At which strain along [001] under uniaxial stress does the uniaxial stress of AgCl (rock salt) reach 0.160 GPa? A deviation of 0.040 GPa is allowed. The runs use PBE in Quantum ESPRESSO 7.5. The settings at which a calculation may be performed are restricted to -1.6, -0.8, +0.8 and +1.6 %.

The first result is 0.350 GPa. It comes from the run at +1.6 %. So far the result was too high. It is known that more stretching needs more tensile stress. That pointed to +0.8 % as the next setting. The run gave 0.182 GPa. The target is met within the tolerance. That ends the search after two runs.